For Hf (hcp), the uniaxial strain along x is sought at which the volume per atom equals 21.91 Å³ to within 0.04 Å³. Each run uses PBEsol in the unnamed plane-wave code. Calculations are available only at -3, -2.5, -2, -1.5, -1, -0.5, 0, +0.5, +1, +1.5, +2 and +2.5 %.

The first run, at -2 %, gives 21.18 Å³.

Given that stretching a crystal usually gives it more volume and that the present value is too low, the next run uses -1.5 %. Its result is 21.29 Å³.

Drawing a straight line through the last two results gives about +1.32 % for the target. We use +1.5 %, the nearest available setting, and obtain 21.94 Å³.

This run is within the tolerance, and the search concludes after three runs.